## Screening films that contain tellurium for a specified electron affinity

Among 12 films that contain tellurium, an electron affinity of 3.6 eV, within 0.1 eV, is sought. Each candidate is calculated in turn with PBEsol in the unnamed plane-wave code.

Earlier calculations give the band gap for each candidate, as follows.

\begin{tabular}{lrrr}
\hline
candidate & crystal structure & film & band gap (eV) \\
\hline
Cd4HgTe5(100) & I-4 & 10.3 Å & 0.99 \\
Ag2HgSiTe4(100) & I-42m & 9.4 Å & 0.39 \\
ZnHg4Te4Se(11-20) & R3m & 6.7 Å & 0.85 \\
CdPb4Te5(110) & I4/m & 14.2 Å & 0.60 \\
Cu2SiTe3(100) & Imm2 & 4.2 Å & 0.64 \\
CdHg4Te4Se(11-20) & R3m & 4.6 Å & 1.35 \\
Cd6TeS5(100) & C2 & 6.3 Å & 1.50 \\
Pb5Te3Se2(11-20) & R-3m & 8.9 Å & 0.84 \\
CdCu2SiTe4(100) & I-42m & 15.2 Å & 0.62 \\
Ge3Sn3Te3SeS2(010) & Cm & 18.6 Å & 0.50 \\
TeO2(100) & P4\_12\_12 & 9.7 Å & 2.74 \\
Zn2BeTeSe2(11-20) & P3m1 & 9.9 Å & 1.95 \\
\hline
\end{tabular}

Within films that contain tellurium, earlier results show band gap and electron affinity mostly moving in opposite directions, a larger band gap with a smaller electron affinity. This guides the search.

CdPb4Te5(110) is calculated first and gives 3.9 eV. Too high. Next is a crystal with a larger band gap: Cd4HgTe5(100), at 0.99 eV. It gives 4.2 eV. The result for Cd4HgTe5(100) moved away from the target, against the rule of thumb, so band gap is not all that counts. Since the last result was too high, a candidate with a larger band gap was taken. For Zn2BeTeSe2(11-20) (1.95 eV), 3.6 eV was obtained. The result is within the tolerance. This crystal is the one sought, found after three runs.